## Which of the crystals of space group R3m that contain sulfur has the wanted shear modulus

Which of 13 crystals of space group R3m that contain sulfur has a shear modulus of 22.5 GPa, within 0.9 GPa? The shear modulus is calculated for one candidate at a time, with PET-OMat-S+D3(BJ) in UPET 0.3.1. Earlier calculations report the mean nearest-neighbour distance for all candidates. The values are collected in the following table.

| candidate | mean nearest-neighbour distance (Å) |
|---|---|
| Bi2TeSeS | 2.9442 |
| Sc4CdAs4S | 2.5705 |
| Cd3HgSe3S | 2.5936 |
| ZnCd3SeS3 | 2.4363 |
| MoTeS | 2.5158 |
| Zn2HgS3 | 2.3615 |
| Mo2TeSeS2 | 2.4794 |
| InBiS3 | 2.6681 |
| BiSbSe2S | 2.8081 |
| Zn3Cd2SeS4 | 2.4039 |
| MgZn4Se4S | 2.4257 |
| YBiSe2S | 2.7826 |
| TaCu3SeS3 | 2.3302 |

We choose candidates using a trend in earlier results for crystals of space group R3m that contain sulfur. In these, the shear modulus is mostly lower when the mean nearest-neighbour distance is larger.

1. The search begins with Cd3HgSe3S. Its shear modulus is 13.8 GPa.
2. Since the value is too low, we move to a smaller mean nearest-neighbour distance. The candidate is Zn3Cd2SeS4 (2.4039 Å), which gives 22.9 GPa.

This is the crystal we were looking for. No more candidates are needed.